The aim here is to find the strain along [001] under uniaxial stress at which the volume per atom of Ga2InN3 (I-4m2) reaches 13.18 Å³ within 0.01 Å³, using PET-OMat-S calculations in UPET 0.3.1. Runs are available at -2, -1, 0, +1 and +2 % and at no other settings, which means the setting in question can only be one of these.

A first calculation at 0 % yields 13.10 Å³.

It is known that stretching a crystal usually gives it more volume. With the current value too low, this pointed the search toward +2 %, and the run there gave 13.18 Å³.

Since the value is within the tolerance, the search ends at this run, having used two runs in total.